### On the share of In replaced by Ga required for a given volume per atom of InAs (zinc blende)

This section seeks the share of In replaced by Ga that brings the volume per atom of InAs (zinc blende) to 24.797 Å³ within 0.300 Å³, using a series of PBEsol calculations in CP2K 2026.2. The set of settings at which calculations were possible is limited to 0, 25, 50, 75 and 100 %.

The starting point is 100 %, for which the calculation returns 23.215 Å³.
A value that is too low at an extreme setting leaves only one direction open. Accordingly, 75 % was examined next, and it gave 24.641 Å³.
With this result inside the tolerance, the search is complete after two runs.